Mean nearest-neighbour distance of Zr2HfPb3Se9 (P3m1) as a function of pressure

The aim is to establish the pressure for which the mean nearest-neighbour distance of Zr2HfPb3Se9 (P3m1) lies within 0.0020 Å of 2.6373 Å. To this end, runs at several settings were made with r2SCAN in VASP 6.6.1. Only the settings 0, 1, 2 and 4 GPa are accessible to calculation.

The initial run is made at 4 GPa. It gives 2.6170 Å. The value obtained so far is too low. Since pressure usually brings the atoms closer together, the next run is made at 1 GPa, which gives 2.6457 Å. A linear estimate from the last two results places the target near 1.9 GPa. The run is therefore made at 2 GPa, the closest setting available, and yields 2.6363 Å. This result agrees with the target of 2.6373 Å within the tolerance, and the search ends after three runs.